### ZnSn5O6 (Pmm2): setting the transverse strain by changing the strain along [010] under uniaxial stress

At which strain along [010] under uniaxial stress does the transverse strain of ZnSn5O6 (Pmm2) reach 0.623 %, within 0.080 %? Calculations with PET-OMat-S+D3(BJ) in UPET answer this. Only the values -2, -1, +1 and +2 % can be sampled in the calculations.

A first run at +2 % yields -0.906 %.

The value so far is too low. We know that a crystal that is stretched in one direction usually shrinks across it. The next run therefore used +1 %. It gave -0.487 %.

A straight line through the last two runs reaches the target at about -1.6 %. The nearest available setting is -2 %, which gives 0.815 %.

The target lies between the results at -2 % and +1 %. The next run is at -1 %, between the two. It gives 0.395 %.

The search stops here with no result within the tolerance. The neighbouring settings -2 % and -1 % bracket the target of 0.623 %. The closer one is -2 %, at 0.815 %. A linear estimate between them puts the target at about -1.5 %.